Target band gap among crystals that contain niobium

Calculations with LDA in GPAW 26.7.0 were made, one candidate at a time, to find which of 11 crystals that contain niobium had a band gap of 0.6 eV within 0.1 eV. These calculations used structures relaxed previously with PBEsol. Each candidate's mean atomic mass, known beforehand, is given in the table below.

| candidate | structure | mean atomic mass (u) |
|---|---|---|
| NbBiO4 | P-4m2 | 60.98 |
| Ba2LaNbO6 | C2/m | 60.25 |
| Nb2ZnCdSe7 | C2 | 83.31 |
| NbNi2PtSi4 | Pm | 64.71 |
| ZrTi2NbSi8 | Amm2 | 42.05 |
| Li2TaNbO6 | R3 | 38.37 |
| Li2NbBiO6 | R3 | 41.18 |
| NbInO4 | Cmmm | 45.29 |
| Zr2NbWC4 | C2/m | 63.40 |
| TiNbGe2 | Cmmm | 71.51 |
| Zr2NbN3 | P-3m1 | 52.90 |

Earlier results for crystals that contain niobium showed that those with a higher mean atomic mass mostly had a smaller band gap. This guided the choice of candidates.

For Li2TaNbO6, the first candidate, the band gap came out as 3.4 eV. Too high, so the search moved to a higher mean atomic mass, choosing NbNi2PtSi4 at 64.71 u. It gave 0.0 eV. From the last two results, a linear estimate placed the target near a mean atomic mass of 60.06 u. The candidate closest to this, Ba2LaNbO6 with 60.25 u, gave 3.1 eV. Drawing a straight line through the last two results gave a mean atomic mass of about 63.85 u. Zr2NbWC4, at 63.40 u, was closest among those left and gave 0.0 eV. A straight line through the last two results put the target at a mean atomic mass of about 62.79 u. Of the candidates left, NbBiO4 came nearest, at 60.98 u, and gave 0.6 eV. Its result matched 0.6 eV within the tolerance, which made it the crystal looked for.